Suppose we need the shortest interatomic distance of KFe2Se2 (I4/mmm) to be 2.425 Å, to within 0.002 Å. At which pressure does that happen? Calculations with PBEsol in the unnamed plane-wave code can tell us. Keep in mind that runs can only be done at the following settings: 0, 0.3, 0.7, 1.5, 3 and 5 GPa.

Our first try is at 0.3 GPa, and it gives 2.443 Å.

So far the value is too high. Since pressure usually brings the atoms closer together, the next setting should lie on the side this points to, so we try 3 GPa. It gives 2.425 Å.

Here the result matches the target of 2.425 Å within the tolerance, and the search ends.